# Setting the Fermi velocity of MnMo (Cmmm) by adjusting the strain along [100] under uniaxial stress

Using PBEsol in Quantum ESPRESSO, we look for the strain along [100] under uniaxial stress that brings the Fermi velocity of MnMo (Cmmm) to 4.24 ×10⁵ m/s, within 0.01 ×10⁵ m/s. The runs are restricted to -1, -0.5, 0, +0.5 and +1 %. No other settings can be used.

Starting at 0 %, the result is 4.21 ×10⁵ m/s.

Too low, then, and with one run there is no telling which direction helps. A run at -1 % follows and yields 4.18 ×10⁵ m/s.

The linear estimate based on the last two results is about +1.00 %, so the next run is at +1 %, the nearest available setting. It gives 4.27 ×10⁵ m/s.

Drawing a straight line through the last two results puts the target at roughly +0.33 %. We therefore run at +0.5 %, the closest setting available, and get 4.24 ×10⁵ m/s.

That is close enough to the target of 4.24 ×10⁵ m/s, and the search stops after four runs.

Summary of runs, earliest first:

| strain (%) | mean Fermi velocity (×10⁵ m/s) |
|---|---|
| 0 | 4.21 |
| -1 | 4.18 |
| 1 | 4.27 |
| 0.5 | 4.24 |